On the strain along [100] under uniaxial stress required for a specified Fermi velocity in TaCoIrRu (Pmmm)

The question considered here is which strain along [100] under uniaxial stress brings the Fermi velocity of TaCoIrRu (Pmmm) to 3.921 ×10⁵ m/s, to within 0.010 ×10⁵ m/s. It is answered by calculations in CP2K 2026.2 with PBEsol. Runs were possible at -1.6, -0.8, 0, +0.8 and +1.6 % only, and the discussion below is confined to these settings.

The search begins at -1.6 %, where the result is 3.767 ×10⁵ m/s.
With the initial run placed at the end of the range and its result lying below the target, every remaining candidate setting lies on a single side. Of these, -0.8 % is taken next, and it gives 3.802 ×10⁵ m/s.
A linear estimate based on the last two runs places the target near +1.92 %. The closest setting that can be used is +1.6 %, and there the result is 4.020 ×10⁵ m/s.
From the last two runs, a linear estimate gives about +0.51 %. Of the available settings, +0.8 % lies closest, and it yields 3.926 ×10⁵ m/s.
This is sufficiently close to the target value of 3.921 ×10⁵ m/s, and the search ends here.